Find, among 11 crystals that contain aluminium, one with a minimum direct gap of 2.377 eV within 0.060 eV. Each candidate is calculated in turn with PBE0@PBE in GPAW. A separate method, LDA, was used to relax the structures first.

Known beforehand is the mean atomic mass of every candidate:

| candidate | mean atomic mass (u) |
|---|---|
| TaAlGe2O6 (Fm-3m) | 44.92 |
| AlP (wurtzite) | 28.98 |
| Al4AsP3 (Amm2) | 34.47 |
| Al2InP3 (P3m1) | 43.62 |
| AlSb (zinc blende) | 74.37 |
| Al2GaInP4 (Pm) | 45.30 |
| Al2InSb3 (P3m1) | 89.01 |
| Al4GaP5 (Imm2) | 33.25 |
| Al2InAs3 (P3m1) | 65.59 |
| Al2AsP (P-4m2) | 39.96 |
| Al2InAs3 (I-4m2) | 65.59 |

Use the trend found earlier for crystals that contain aluminium: a higher mean atomic mass mostly means a smaller minimum direct gap. First, Al4GaP5. Its minimum direct gap comes out as 2.934 eV. Too high, so the next pick has a higher mean atomic mass: Al2GaInP4, 45.30 u, giving 2.858 eV. This is too high, so a crystal with a higher mean atomic mass comes next: Al2InAs3 (P3m1), with a mean atomic mass of 65.59 u. It gives 2.414 eV. This is the one looked for. It agrees with 2.377 eV within the tolerance.